My aim in this section is to find the pressure at which WSnSe4 (P2/m) attains a volume per atom of 23.70 Å³, to within 0.10 Å³. The calculations were done with rev-vdW-DF2, using CP2K. Calculations are available only at the following settings: 0, 1, 2 and 4 GPa.

I started the search at 0 GPa, where the value comes out as 24.69 Å³. The search has so far produced a value that is too high. As pressure lowers the volume per atom, the setting to try next is 2 GPa. Its result is 23.45 Å³.

The results at 0 GPa and 2 GPa fall on either side of the target. A run at 1 GPa, between them, gives 24.00 Å³. The search ends without a setting that satisfies the tolerance. I find the target of 23.70 Å³ enclosed by the results of the neighbouring settings 1 GPa and 2 GPa, yet both miss it by too much. The closest result is 23.45 Å³, for 2 GPa. Interpolating linearly between the two, I estimate that the target would be reached at about 1.5 GPa.

The following table gathers the runs described above in the order in which they were made.

| pressure (GPa) | volume per atom (Å³) |
|---|---|
| 0 | 24.69 |
| 2 | 23.45 |
| 1 | 24.00 |